Finding the biaxial strain in the (110) plane that gives Cu2ZnSnSe4 (I-42m) a chosen mean nearest-neighbour distance

Which biaxial strain in the (110) plane gives Cu2ZnSnSe4 (I-42m) a mean nearest-neighbour distance of 2.448 Å? The tolerance is 0.002 Å. Runs with HISS in the unnamed plane-wave code settle this. Each run must use one of the settings -2, -1, 0, +1 and +2 %.

Run one is at -2 %. It gives 2.425 Å. The value so far is too low. It is known that stretching a crystal usually moves its atoms apart. The next setting is chosen on the side this points to. That setting is 0 %. It gives 2.449 Å. This value counts as a match for the target of 2.448 Å. The search ends here.